The aim is to find the biaxial strain in the (11-20) plane at which the volume per atom of CrW4 (R-3m) reaches 14.957 Å³, within 0.030 Å³. Calculations with PBE in GPAW 26.7.0 are used to answer this. Calculations are available only at the settings -3, -2, -1 and 0 %.

The initial run is made at 0 % and gives 15.323 Å³.

At this stage the value was too high. It is known that stretching a crystal usually gives it more volume. The search therefore turned to -2 %, and the result was 14.966 Å³. Since this value is within the tolerance of the target value, no further runs are needed.